Tuning the density of LaNbSe4 (P-4m2) by pressure

For LaNbSe4 (P-4m2), the density should reach 6.408 g/cm³, give or take 0.020 g/cm³. The setting varied is the pressure, and each run uses PBEsol in VASP. Runs are available only at the following settings: 0, 1.5, 3 and 4.5 GPa.

The search starts at 0 GPa, which gives 6.062 g/cm³. At this point the value is too low. We know that pressure raises the density. Following that, the next choice is 1.5 GPa, and the result is 6.183 g/cm³. From a straight line through the two latest results, the target should be reached at roughly 4.3 GPa. At 4.5 GPa, the nearest setting available, the result is 6.406 g/cm³. The result lies within the tolerance, and the search is finished.